Which of 11 crystals of space group P-3m1 that contain sulfur has a mean nearest-neighbour distance of 3.1149 Å, within 0.0300 Å? The mean nearest-neighbour distance is calculated for one candidate at a time with r2SCAN in VASP 6.6.1. Below, each candidate is listed with its mean atomic mass, which is known beforehand.

```
candidate	mean atomic mass (u)
Y2PTe2S	83
La2Te2S	113
CsCu3S2	65
Sr3SeS2	68
In3Te2S	105
Ga3Te2S	83
Al3Te2S	61
Nb2BiSbS4	81
LiCu4S4	43
PdPtS2	91
MnCdS2	58
```

Earlier results for crystals of space group P-3m1 that contain sulfur show that those with a higher mean atomic mass mostly have a larger mean nearest-neighbour distance. This guides the choice of the next candidate.

First, Nb2BiSbS4 is calculated. Its mean nearest-neighbour distance is 2.5671 Å. To bring the value up, a crystal with a higher mean atomic mass is chosen: La2Te2S, at 113 u. It gives 3.1077 Å. This crystal is the one that was looked for, so the search ends after two runs.